# GeSnSe2 (single layer): the biaxial strain in its plane required for a prescribed band gap

To determine at which biaxial strain in its plane the band gap of GeSnSe2 (single layer) comes to 1.243 eV (within 0.020 eV), we performed a series of HSEsol calculations with VASP 6.6.1. All calculations were carried out on structures that had been relaxed beforehand using rev-vdW-DF2. Runs can be carried out only at 0, +1.2, +2.4 and +3.6 %, with no intermediate settings.

The first run, at +3.6 %, gives 1.727 eV. With the first run placed at one end of the range of settings and its result too high, all remaining candidates lie on a single side. Among them, +1.2 % comes next, and it gives 1.414 eV. According to a linear estimate from the last two runs, the target is reached at about −0.1 %. At 0 %, the closest available setting, we find 1.233 eV. This value is within the tolerance, so the search ends after three runs.